So, for Mg2Si (antifluorite), we're looking for the biaxial strain in the (001) plane where the volume per atom comes out at 20.041 Å³, within 0.040 Å³. Each run is an r2SCAN+D3(BJ) calculation in GPAW. Our options for the calculation are -2.4, -1.6, -0.8 and 0 %. Any answer has to be one of these.

The first run, at 0 %, gives 20.846 Å³. With the value too high, and given that stretching a crystal usually gives it more volume, the next setting to try is -1.6 %. It gives 20.310 Å³.

From a linear estimate based on the last two runs, the target should be near -2.40 %, so the next run is at -2.4 %, the nearest available, giving 20.046 Å³. Close enough to 20.041 Å³, and the search ends after three runs.

All the runs just described are collected below, in the order they were carried out.

```
strain (%)  volume per atom (Å³)
0                         20.846
-1.6                      20.310
-2.4                      20.046
```